Here the goal is a maximum zone-centre phonon frequency without LO shift of 356.61 cm⁻¹ for GaP (zinc blende), within 0.50 cm⁻¹, and the setting to vary is shear strain between [110] and [001]. All runs use PET-MAD-S 1.6 in UPET 0.3.1. Keep in mind that calculations could only be done for 0, +1.5, +3 and +4.5 %.

At +1.5 %, the first calculation comes out at 353.46 cm⁻¹. To see which way to go from a value that is too low, a second run at 0 % is needed. It gives 350.55 cm⁻¹. A straight line through the last two runs reaches the target at about +3.1 %. The nearest available setting is +3 %, which gives 356.93 cm⁻¹. That matches 356.61 cm⁻¹ within tolerance, so the search is done.